Which of these 11 crystals that contain aluminium reaches a c-axis phonon-limited resistivity at 300 K of 9.4 μΩ cm, within 2.0 μΩ cm? Candidates are calculated singly with PBEsol in the unnamed plane-wave code.

From earlier calculations, the candidates have the following values of Drude plasma energy.

| candidate | Drude plasma energy (eV) |
|---|---|
| AlRu (WC type) | 7.2 |
| AlGaCo2 (P4/mmm) | 4.1 |
| TiAl2Ag (I-4m2) | 4.6 |
| Al2Ir (P4/mmm) | 6.7 |
| LaAl2Ge2 (P-3m1) | 4.4 |
| Al5Ag (P4/mmm) | 9.7 |
| TaAl2Rh (P4/mmm) | 5.3 |
| TaAlCuAg (P4mm) | 4.8 |
| Hf2AlCu (P4/mmm) | 4.2 |
| ZrTaAl2 (P4/mmm) | 5.3 |
| AlCu3 (P4/mmm) | 8.8 |

Earlier results for crystals that contain aluminium show Drude plasma energy and c-axis phonon-limited resistivity at 300 K mostly moving in opposite directions: a higher Drude plasma energy, a lower c-axis phonon-limited resistivity at 300 K. The next candidate is chosen accordingly.

1. We start with LaAl2Ge2: 86.8 μΩ cm.
2. Too high, so the next pick has a higher Drude plasma energy: Al5Ag, 9.7 eV, giving 8.4 μΩ cm.

The search ends here: this crystal is the one sought, after two runs.